# Finding the pressure that gives Ga2Cd2O5 (P-3m1) a chosen minimum direct gap

Using PBE0@PBE in GPAW 26.7.0, I searched for the pressure at which Ga2Cd2O5 (P-3m1) has a minimum direct gap of 2.856 eV, with a tolerance of 0.009 eV. The crystal structures had already been relaxed with rev-vdW-DF2 before these calculations were done. The calculations were limited to the settings 0, 2, 4 and 6 GPa. Any answer therefore refers to one of these values rather than to a point in between.

The first run, at 0 GPa, gives 2.788 eV. The first run used the setting at one end of the available range, and the value it gave was too low. This meant that only the settings on one side of it were left to try, so the next run used 4 GPa, which gave 2.880 eV.

The results at 0 GPa and 4 GPa are on either side of the target, so 2 GPa was chosen next. This gives 2.833 eV. None of the available settings met the tolerance. The target, 2.856 eV, lies between the results for 2 GPa and 4 GPa, two neighbouring settings, and 2 GPa comes closest with 2.833 eV. Drawing a straight line between the two results gives an estimate of about 3.0 GPa for the target.